Here the question is which of 13 crystals of space group P3m1 reaches a volume per atom of 22.88 Å³, within 0.50 Å³. The candidates are calculated with PET-OMat-S+D3(BJ) in UPET, one at a time.

For each candidate we already know the mean atomic mass, as the following table shows.

| candidate | mean atomic mass (u) |
|---|---|
| Al2Ga6TeSe7 | 72 |
| Ga2AgSbS5 | 59 |
| AlGa3Te2Se2 | 81 |
| Cd3TeSeS | 96 |
| PtSnS4 | 74 |
| ZrSeS | 67 |
| WMo3Se2S6 | 68 |
| Sc2Ga3InN6 | 41 |
| MgS | 28 |
| GaIn3TeSeS2 | 86 |
| Hg3TeSeS | 140 |
| Zn3TeSeS | 72 |
| AlGaIn2Te4 | 105 |

Since earlier results for crystals of space group P3m1 show that a higher mean atomic mass mostly goes with a larger volume per atom, we can use the mean atomic mass to guide the choice. We begin with Hg3TeSeS. Its volume per atom comes out as 30.11 Å³. This is too high, so a crystal with a lower mean atomic mass comes next: AlGaIn2Te4, with 105 u. It gives 32.43 Å³. The rule of thumb does not hold for AlGaIn2Te4, whose result lies further from the target. Clearly more than the mean atomic mass counts here, and we continue. Because the last result was too high, Ga2AgSbS5, with a lower mean atomic mass of 59 u, was calculated next and gave 21.81 Å³. Joining the last two results with a straight line points to a mean atomic mass near 64 u. The closest remaining candidate is ZrSeS, at 67 u, which yields 23.17 Å³. This matches the target within the tolerance, so this crystal is the one we were looking for.